Calculations with PBEsol in the unnamed code were used to determine at which share of Zn replaced by Cd the density of ZnO (wurtzite) comes to 6.15 g/cm³, within 0.04 g/cm³. Runs are available at 0, 33.3, 66.7, 83.3 and 100 % and at no other settings, which means the setting in question can only be one of these.

The search begins at 0 %, where the result is 5.74 g/cm³.

The first run sat at one end of the available settings, and its value came out too low. That left settings on one side only, so the search moved to 33.3 %, which gave 6.18 g/cm³.

The result is within the tolerance of the target, which concludes the search.

By interpolation between the runs, exactly 6.15 g/cm³ would fall at about 31.0 %.